Number of layers as a control parameter for the ionisation energy of GaSe (P-6m2)

The number of layers at which the ionisation energy of GaSe (P-6m2) reaches 5.291 eV, within 0.030 eV, was determined from PBE+D3(BJ) calculations performed with GPAW 26.7.0. Only the settings 1, 2, 3 and 4 layers could be sampled in the calculations.

The first calculation, performed at 2 layers, yielded 5.462 eV. The value was too high. To establish the direction of the change, a further run was carried out at 4 layers, which gave 5.194 eV. The runs at 2 layers and 4 layers lie on either side of the target. An intermediate setting, 3 layers, was therefore used, and 5.307 eV was obtained. The target of 5.291 eV is thus met within the tolerance, and the search was concluded after three runs.

A complete list of the runs, given in the order of execution, is provided in the table below.

```
layers  ionisation energy (eV)
2                        5.462
4                        5.194
3                        5.307
```